### Adjusting strain along [100] under uniaxial stress to set the minimum direct gap of La2ScAlO6 (I4/m)

Calculations with PBEsol in SIESTA 5.4.2 were used to find the strain along [100] under uniaxial stress at which the minimum direct gap of La2ScAlO6 (I4/m) came to 3.550 eV, to within 0.006 eV. Runs were available for -1, 0, +1 and +2 %, and only for these.

At 0 %, the starting point, the result was 3.460 eV.

Too low so far. The direction could not be told from one run, so a run at +2 % was added, which gave 3.548 eV.

At +2 % the value was 3.548 eV, close enough to 3.550 eV to end the search.